Which of the 11 crystals of space group Cmcm that contain silicon has a maximum zone-centre phonon frequency without LO shift of 419.6 cm⁻¹? A result within 4.0 cm⁻¹ is accepted, and the maximum zone-centre phonon frequency without LO shift is obtained for each candidate separately from r2SCAN calculations in VASP. Earlier calculations provide the mean nearest-neighbour distance for every candidate, as given in the following table.

```
candidate  mean nearest-neighbour distance (Å)
ScSi                                      2.60
MoSi2                                     2.58
TiSi2                                     2.49
TiSi                                      2.46
ZrSi                                      2.59
Si                                        2.34
MgSi                                      2.56
YbSi                                      2.74
HfSi                                      2.56
CaSi                                      2.77
NbSi                                      2.50
```

For crystals of space group Cmcm that contain silicon, earlier results indicate that the maximum zone-centre phonon frequency without LO shift is mostly lower where the mean nearest-neighbour distance is larger. This trend is used in choosing the next candidate. ZrSi is calculated first. The result is 398.9 cm⁻¹. The value lies below the target. A candidate with a smaller mean nearest-neighbour distance is therefore needed, and MgSi, with 2.56 Å, is calculated, giving 416.0 cm⁻¹. This crystal is therefore the one sought, and the search is ended.